For Li4Ag2BiSb (P4/nmm), the goal is a uniaxial stress of −0.424 GPa within 0.070 GPa, and PBEsol calculations in VASP are used to find the strain along [100] under uniaxial stress that achieves it. Runs were possible at -1, -0.5, +0.5 and +1 % and at no other settings, which limits the question to these points.

The first run, at −1 %, gives −0.789 GPa. The value so far was too low. Because more stretching needs more tensile stress, the next run used −0.5 %, which gave −0.381 GPa. That is close enough to the target of −0.424 GPa, and the search is complete after two runs. Interpolated between the calculated settings, the point giving exactly −0.424 GPa lies at about −0.553 %.